### Finding the pressure that gives Nb2VN3 (P-6m2) a target density

Using LDA in VASP, we seek the pressure for which the density of Nb2VN3 (P-6m2) comes to 8.03 g/cm³, allowing a tolerance of 0.02 g/cm³. Runs were possible at 0, 4, 8 and 16 GPa and at no other settings, which limits the question to these points.

The first run, at 0 GPa, gives 7.89 g/cm³. The value so far was too low. Because pressure raises the density, the next run used 4 GPa, which gave 7.98 g/cm³.

A straight line through the last two runs reaches the target at about 6.2 GPa. The nearest available setting is 8 GPa, which gives 8.06 g/cm³. No setting reached the target. The neighbouring settings 4 GPa and 8 GPa bracket 8.03 g/cm³, but neither result falls within the tolerance. The closer of the two is 8 GPa, at 8.06 g/cm³, and a straight line between the two results reaches the target at about 6.5 GPa.